## Target volume per atom for LaInO3 (Pnma) through adjustment of the share of La replaced by Bi

We want to find the share of La replaced by Bi at which LaInO3 (Pnma) has a volume per atom of 13.744 Å³, give or take 0.010 Å³. The runs use PBEsol in VASP. Keep in mind that calculations can be run only at 0, 25, 50, 75 and 100 %, so the answer has to be one of these settings.

The first run, at 0 %, gives 13.933 Å³. Because the first run already sat at the end of the range and came out too high, every remaining setting lies on one side of it. We therefore continued with 50 % and obtained 13.800 Å³.

Following a straight line through the last two runs leads to roughly 71 %. The closest available setting, 75 %, yields 13.740 Å³. That is within tolerance: 75 % gives 13.740 Å³, against a target of 13.744 Å³.